Calculations with PBEsol in Quantum ESPRESSO 7.5 determine which biaxial strain in the (111) plane brings the in-plane stress of Y2Ti2O7 (Fd-3m) to 5.523 GPa, within 0.600 GPa. The settings at which a run can be performed are -1.6, -0.8, +0.8 and +1.6 %, and no intermediate values are available.

A first calculation at -0.8 % gives -3.018 GPa. So far the result is too low. It is known that more stretching needs more tensile stress. The next setting is therefore +1.6 %, and it yields 5.494 GPa. The result matches 5.523 GPa within the tolerance. The search ends here.